We sought the pressure at which Cd4SiSnO8 (P2/m) had a change in volume per atom of -3.0 %, within 0.1 %, and answered the question with MACE-MPA-0 in MACE. Only the settings 1.5, 3, 4.5 and 6 GPa were open to calculation.

The first run, at 3 GPa, gave -2.1 %. The value was too high. Since one run alone did not indicate the direction, a second one followed at 6 GPa, giving -3.9 %.

A straight line through the two most recent runs met the target at roughly 4.5 GPa. Since 4.5 GPa was the nearest available setting, it was taken next. It gave -3.0 %. Since the value was within the tolerance, the search concluded, having required three runs in all.